## Finding the biaxial strain in the plane normal to [001] that gives InAs (zinc blende) a set volume per atom

Unnamed-code calculations with LDA guide the search. The target is a volume per atom of 26.60 Å³ for InAs (zinc blende), within 0.05 Å³. We vary the biaxial strain in the plane normal to [001]. We restrict the search to the settings we can compute, which are -3, -2.5, -2, -1.5, -1, -0.5, 0, +0.5 and +2 %.

The first run, at -0.5 %, gives 27.23 Å³. Our current result is too high. Because stretching a crystal usually gives it more volume, we choose -2.5 % next. That run gives 26.73 Å³. The last two runs give a linear estimate of about -3.02 %. We choose -3 %, the closest setting, and find 26.60 Å³. We are within the tolerance now, and the search stops after three runs.